# The band gap of crystals of two elements and the selection of a candidate

The question here is which of 9 crystals of two elements has a band gap of 1.010 eV, within 0.200 eV. The band gap is calculated for one candidate at a time with PBEsol in PySCF. Relaxed structures were taken from a prior step with PBE. Listed below is the mean atomic mass of each candidate, which is already known.

```
candidate           mean atomic mass (u)
Al2S3 (R-3c)                          30
SnO2 (P4_2/nmc)                       50
AlSb (zinc blende)                    74
ErBi (rock salt)                     188
HfC (WC type)                         95
Ta3B2 (P4/mbm)                       113
CO2 (P6_222)                          15
NaF (rock salt)                       21
PrHg2 (P6/mmm)                       181
```

As earlier results for crystals of two elements show, those with a higher mean atomic mass tend to have a smaller band gap, which serves as a guide in choosing candidates.

With Ta3B2 as the first candidate, the result is 0.000 eV. Too low a result points to a lower mean atomic mass, and HfC, at 95 u, is calculated next, yielding 0.000 eV. Since the value is too low, a crystal with a lower mean atomic mass is chosen next. This is AlSb, with 74 u, and it gives 1.112 eV. Since the result is close enough to the target of 1.010 eV, this is the crystal sought, found after three runs.